For BaO2 (I4/mmm), the aim is to find the strain along [001] under uniaxial stress at which the maximum zone-centre phonon frequency without LO shift becomes 915.12 cm⁻¹, within 0.80 cm⁻¹. This was done with r2SCAN, using the unnamed code. I should say that runs are possible at -0.75, 0, +0.75 and +1.5 % and at nothing in between.

The first setting tried was 0 %, and it gave 909.01 cm⁻¹. That is too low, and from one run alone it isn't clear which way to go, so the second run was at -0.75 %. It gave 914.89 cm⁻¹. That meets the target within the tolerance, so there was no need to go further. In all, the search used two runs.